## On the pressure at which YN (rock salt) attains a set volume per atom

For YN (rock salt), the pressure is varied until the volume per atom equals 14.74 Å³ within 0.01 Å³. All runs use PBE in the unnamed plane-wave code. Runs can be performed at the following settings only: -2, -1, 0, 0.3, 0.7, 1.5, 3, 7.5 and 10 GPa.

The first run is made at -2 GPa. Result: 14.95 Å³. The value so far is too high. Since pressure lowers the volume per atom, 0.3 GPa was run next. It gave 14.73 Å³. The target is reached within the tolerance, and the search is stopped.